### Matching a target density of states near the Fermi level within a set of crystals that contain rhenium

Using Quantum ESPRESSO with r2SCAN, we go through 9 crystals that contain rhenium, one at a time, to find a density of states near the Fermi level of 0.207 states/eV per atom within 0.030 states/eV per atom. Structural relaxation was done in a separate step with PBE, ahead of these calculations. Below, each candidate is listed with its mean atomic mass, which we already know.

| candidate | mean atomic mass (u) |
|---|---|
| ReWO6 (P4/mmm) | 58 |
| RhRe (P4/mmm) | 145 |
| ReB4 (Immm) | 46 |
| TaReMo2P4 (Pmm2) | 85 |
| TiRe (Cmmm) | 117 |
| BaReO3 (cubic perovskite) | 74 |
| CrRe2 (P-3m1) | 141 |
| TiTaRe2 (P2/m) | 150 |
| ZnNi2Re (Pmmm) | 92 |

Earlier results give us a hint for crystals that contain rhenium. Those whose mean atomic mass is higher mostly have a density of states near the Fermi level that is higher, so we pick candidates with that in mind.

1. The search begins with TiRe, which gives 0.933 states/eV per atom.
2. Since the result is above the target, we pick a crystal with a lower mean atomic mass, namely ReB4 (46 u). It gives 0.199 states/eV per atom.

This is close enough, so the search ends with this crystal after two runs.